We calculate the minimum direct gap of 10 crystals that contain copper one by one with PBEsol+U in VASP 6.6.1 until one reaches 1.4 eV within 0.1 eV. The table shows the mean nearest-neighbour distance of every candidate, taken from earlier calculations.

| candidate | structure | mean nearest-neighbour distance (Å) |
|---|---|---|
| CuCl | wurtzite | 2.2916 |
| InCuO2 | P6_3/mmc | 1.9064 |
| VCu3Te4 | P-43m | 2.5429 |
| AlGaCu2Se4 | I-4 | 2.3999 |
| AlGaCu2O4 | C2/m | 1.8561 |
| CdCu2SnO4 | C2/m | 1.8996 |
| LaCu2BiSe2O2 | P4mm | 2.4001 |
| AlCuAsCl | R3m | 2.3257 |
| YCuO2 | P6_3/mmc | 1.9088 |
| ScAlCu2O4 | C2/m | 1.8580 |

The choice follows a trend from earlier results for crystals that contain copper: where the mean nearest-neighbour distance is larger, the minimum direct gap is mostly smaller.

For AlGaCu2Se4, the first candidate, we get 0.9 eV.

The last value lies below the target, so the next candidate needs a smaller mean nearest-neighbour distance. We choose CuCl (2.2916 Å), which gives 2.0 eV.

A linear estimate from the last two results suggests a mean nearest-neighbour distance of roughly 2.3507 Å. The closest remaining candidate is AlCuAsCl, with 2.3257 Å, whose calculation yielded 1.4 eV.

With this result the crystal matches 1.4 eV, and the search stops after three runs.